I ask which of 10 crystals that contain titanium has a formation energy of −2.4874 eV/atom, within 0.0800 eV/atom, and calculate the formation energy for one candidate at a time with MS0 in VASP. I list the candidates with their mean atomic mass, which is known in advance.

| candidate | structure | mean atomic mass (u) |
|---|---|---|
| TiSiO4 | I-4m2 | 23 |
| TiInAu | half-Heusler | 120 |
| ZrTiGe | P4/nmm | 71 |
| TiVGe | P4/nmm | 57 |
| Ti4CN3 | Cmmm | 31 |
| HfTiGe | P4/nmm | 100 |
| HfTiSe4 | P2_1 | 90 |
| Hf3TiSe8 | P1 | 101 |
| TiSnO4 | I-4m2 | 38 |
| TiIrAs | half-Heusler | 105 |

In earlier results for crystals that contain titanium, crystals with a higher mean atomic mass mostly had a higher formation energy. I rely on this when picking the next candidate.

I start with TiIrAs and obtain −0.9269 eV/atom. The value exceeds the target. Next comes TiSnO4, with a lower mean atomic mass of 38 u, and it gives −2.5166 eV/atom. This is the crystal I was looking for.